Finding the biaxial strain in the (100) plane at which BaCaMg4P4 (P2/m) reached the volume per atom we wanted

What we set out to find was the biaxial strain in the (100) plane that brought the volume per atom of BaCaMg4P4 (P2/m) to 24.283 Å³ within 0.070 Å³, using r2SCAN calculations in VASP. Only the settings 0, +1, +2 and +3 % are admissible for the calculations.

Our first try was at 0 %, which came out at 23.396 Å³.

At this point the value was too low. We knew that stretching a crystal usually gives it more volume, so we moved to +1 %, which gave 23.735 Å³.

From the last two runs, a linear estimate gave about +2.6 %. We could not run exactly there, so we took +3 % and got 24.410 Å³.

Since +1 % and +3 % bracketed the target, we ran at +2 %, in between, and got 24.074 Å³.

So the search ended without a setting that hit 24.283 Å³. The results for +2 % and +3 % sat on either side of it, and no setting lay between those two. Neither was within the tolerance. The nearer was +3 %, giving 24.410 Å³. By linear interpolation the target would have been reached at about +2.6 %.

Here are all the runs we just went through, in the order we did them.

```json
[
  {"strain (%)": 0, "volume per atom (Å³)": 23.396},
  {"strain (%)": 1, "volume per atom (Å³)": 23.735},
  {"strain (%)": 3, "volume per atom (Å³)": 24.410},
  {"strain (%)": 2, "volume per atom (Å³)": 24.074}
]
```